### Setting the density of SiSn3C4 (P-43m) by adjusting the biaxial strain in the (001) plane

At which biaxial strain in the (001) plane does the density of SiSn3C4 (P-43m) come to 5.83 g/cm³, within 0.02 g/cm³? This is determined here with PBE calculations carried out in CP2K. The calculations are possible at the settings -2.4, -1.2, 0, +1.2 and +2.4 % and at no others.

The first calculation, at 0 %, gives 6.01 g/cm³. Stretching a crystal usually lowers its density, as is known from physics. With the current value too high, this fixes the side on which the next setting lies, and +2.4 % was therefore run. Its result was 5.84 g/cm³. This is close enough to the target to end the search, which took two runs in total.